PET-OMat-S calculations in UPET are run on 10 crystals of space group R-3m that contain sulfur, one at a time, until one shows a transverse speed of sound of 2.442 km/s within 0.070 km/s.

Earlier calculations give the mean nearest-neighbour distance of each candidate:

| candidate | mean nearest-neighbour distance (Å) |
|---|---|
| ZrSn3S8 | 2.60 |
| Cu2SO | 2.23 |
| Hg2TeS | 2.89 |
| Cd4SnSe3S2 | 2.83 |
| Ti2Ni3S2 | 2.31 |
| Ge8Te4SeS3 | 2.83 |
| Li2Cr3SO8 | 1.88 |
| In2SN | 2.53 |
| LiGaS2 | 2.52 |
| Pb5SeS4 | 3.02 |

The choice follows a trend from earlier results for crystals of space group R-3m that contain sulfur: where the mean nearest-neighbour distance is larger, the transverse speed of sound is mostly lower.

The first candidate is LiGaS2, with a transverse speed of sound of 3.622 km/s. This is too high, so the next candidate has a larger mean nearest-neighbour distance: Pb5SeS4, at 3.02 Å. It gives 1.852 km/s. Since the value falls short of the target, we pick Cd4SnSe3S2, with a smaller mean nearest-neighbour distance of 2.83 Å. Its result is 2.058 km/s. A straight line through the two latest results reaches the target at a mean nearest-neighbour distance near 2.48 Å. In2SN has the closest mean nearest-neighbour distance of the remaining crystals, 2.53 Å, and yields 2.540 km/s. A linear estimate from the last two results places the target near a mean nearest-neighbour distance of 2.59 Å. The closest candidate left is ZrSn3S8, at 2.60 Å, which yields 2.395 km/s. This crystal is the one that was looked for, so the search ends after five runs.